The question is which biaxial strain in the (10-10) plane gives Si4SnC5 (R3m) a mean nearest-neighbour distance of 1.8757 Å, within 0.0020 Å. It was answered by calculations with LDA in VASP. Calculations are available only at the following settings: -1, 0, +1 and +2 %.

Starting from +2 %, the first result is 1.9152 Å. The value so far is too high. Since stretching a crystal usually moves its atoms apart, the next setting to try is 0 %, which gives 1.8901 Å.

A straight-line estimate through the last two runs lands at about -1.1 %. Since -1 % is the nearest available setting, that was run next, giving 1.8770 Å. That is close enough to the target of 1.8757 Å, and the search ends.